Goal: a volume per atom of 12.740 Å³, to within 0.700 Å³. The candidates are 10 crystals of space group C2/m. PBE calculations in VASP are run for one at a time. We already have the mean atomic mass for all candidates:

```
candidate     mean atomic mass (u)
Ba3Cu2As4                     93.2
Ta2NbC3                       81.8
Ti6CN5                        30.8
Sr2CoGe6                      74.4
Li4Sc2TaNbS8                  40.5
TiWSi4                        57.3
Tm3NiSi3                      92.8
Sm2Y6Fe5C12                   50.3
MnSb4                        108.4
KAg3Se2                       86.8
```

Earlier results for crystals of space group C2/m show a trend. Those with a higher mean atomic mass mostly have a larger volume per atom. This guides the choice.

For KAg3Se2, the first candidate, the calculation gives 24.895 Å³. That is too high. So a crystal with a lower mean atomic mass comes next: Li4Sc2TaNbS8, whose mean atomic mass is 40.5 u. It gives 16.949 Å³. Too high. We move to a lower mean atomic mass and pick Ti6CN5 (30.8 u). The result is 9.685 Å³. The search ends here without a match. From the results so far and the rule behind the search, the wanted crystal should have a mean atomic mass between 30.8 u and 40.5 u. None of the untried candidates falls in that range. The closest result came from Ti6CN5, at 9.685 Å³.